Adjusting biaxial strain in the (100) plane to obtain a given mean nearest-neighbour distance for AlGaIn2As4 (Pm)

The question is at which biaxial strain in the (100) plane the mean nearest-neighbour distance of AlGaIn2As4 (Pm) reaches 2.571 Å, within 0.003 Å. I answer it with PBE calculations in CP2K 2026.2. The set of settings I can compute is fixed to -3, -1.5, 0, +1.5 and +3 %, and no other setting can be checked.

At 0 %, the first calculation yields 2.537 Å.

The result so far is too low. Since stretching a crystal usually moves its atoms apart, I move to +1.5 %, which gives 2.557 Å.

The linear estimate from the last two runs is about +2.6 %. The closest setting is +3 %. It gives 2.571 Å.

That meets the target of 2.571 Å within the tolerance, and the search ends after three runs.